Which of 12 calcium-doped crystals that contain oxygen has a change in volume per atom of -0.9 %, within 0.2 %? To find out, the change in volume per atom is calculated with HSE06 in the unnamed plane-wave code, one candidate at a time. Previous calculations supply the starting point here, namely the distance to the site's neighbours of each candidate:

```
candidate  crystal structure                      defect  mean distance to neighbours (Å)
LiNbO3                   R3c  Ca-doped, cell of 40 atoms                            2.377
BaTiO3                   R3m  Ca-doped, cell of 45 atoms                            2.795
BaO                NiAs type  Ca-doped, cell of 36 atoms                            2.548
Ba2Nb5O9              P4/mmm  Ca-doped, cell of 32 atoms                            2.880
BaY2O4                spinel  Ca-doped, cell of 56 atoms                            2.320
ScNbO4                  P2/c  Ca-doped, cell of 24 atoms                            2.329
LiO                 P6_3/mmc  Ca-doped, cell of 72 atoms                            2.260
SrSiO3      cubic perovskite  Ca-doped, cell of 40 atoms                            2.547
SrLu2O4                 Cmcm  Ca-doped, cell of 28 atoms                            2.508
IrO2                P4_2/mnm  Ca-doped, cell of 24 atoms                            2.155
Sr6TaO8                Fm-3m  Ca-doped, cell of 30 atoms                            2.473
ZrO2                  Pca2_1  Ca-doped, cell of 24 atoms                            2.374
```

The choice is guided by a trend seen in earlier results for calcium-doped crystals that contain oxygen: those with a larger distance to the site's neighbours mostly have a smaller change in volume per atom. The first candidate is Ca-doped LiO, and its change in volume per atom comes out at 3.6 %. The value lies above the target. A larger distance to the site's neighbours is needed, and Ca-doped SrSiO3, with 2.547 Å, gives -0.8 %. That is within the tolerance, so this crystal is the one the search was looking for, found after two runs.